To find the pressure at which the volume per atom of YCd3 (Fm-3m) comes to 21.553 Å³ (within 0.050 Å³), I ran PBEsol calculations in VASP. The available runs are at 0, 1, 2, 3 and 4 GPa, and computing at any other setting was not possible.

I began at 0 GPa and got 21.881 Å³. The value so far is too high. Since pressure lowers the volume per atom, the next setting to try is 1 GPa, which gave 21.581 Å³. That matches 21.553 Å³ within tolerance, so the search is done.